**Looking among crystals that contain titanium for a given density of states near the Fermi level**

I look among 8 crystals that contain titanium for one with a density of states near the Fermi level of 0.275 states/eV per atom, to within 0.030 states/eV per atom. Each candidate is calculated in turn with optB88-vdW in SIESTA 5.4.2. Earlier calculations give the following mean nearest-neighbour distance for the candidates:

```
candidate  structure  mean nearest-neighbour distance (Å)
TiGe2           Fddd                                 2.65
TiRu       CsCl type                                 2.67
HfTiCr2N4       P2/m                                 2.12
Ti5Nb           Pmmm                                 2.85
Ti2Mo3          R-3m                                 2.69
Sr2TiRuO6     P4/mmm                                 2.12
TiCu2Mo         P4mm                                 2.62
Hf3TiN4         R-3m                                 2.24
```

My choice follows earlier results for crystals that contain titanium, in which a larger mean nearest-neighbour distance mostly came with a higher density of states near the Fermi level. For Hf3TiN4, the first candidate, the density of states near the Fermi level is 0.324 states/eV per atom. That is above the target. I move to a smaller mean nearest-neighbour distance and take HfTiCr2N4 (2.12 Å), which gives 0.254 states/eV per atom. This is the crystal sought. Search finished after two runs.